## Finding the pressure that gives Ni3AgSn2Sb (Cm) the wanted mean nearest-neighbour distance

The question was at which pressure the mean nearest-neighbour distance of Ni3AgSn2Sb (Cm) reached 2.5154 Å, within 0.0050 Å. I answered it with calculations using SevenNet-l3i5 in SevenNet. I was limited to runs at 0, 4, 8, 12 and 16 GPa, so no intermediate settings were tried.

I started at 0 GPa, which gave 2.5663 Å. With the result too high, I used the fact that pressure usually brings the atoms closer together to pick the side of the next step. 4 GPa gave 2.5373 Å. A straight line through the last two runs reached the target at about 7.0 GPa. The nearest available setting was 8 GPa, which gave 2.5137 Å. Since that was close enough to 2.5154 Å, no further runs were needed.